This search looks for the biaxial strain in the (0001) plane at which the strain normal to the plane of PtSe2 (CdI2 type) hits -3.88 % to within 0.40 %, using PBE+D3(BJ) as implemented in VASP. Only -3, -1.5, +1.5 and +3 % are available as settings for a run.

The first run, at +1.5 %, gives -1.97 %.

The current result is too high. It helps to recall that a crystal that is stretched in a plane usually gets thinner across it. Following that, we moved to +3 %, with a result of -3.81 %. This is within the tolerance, and the search is complete after two runs.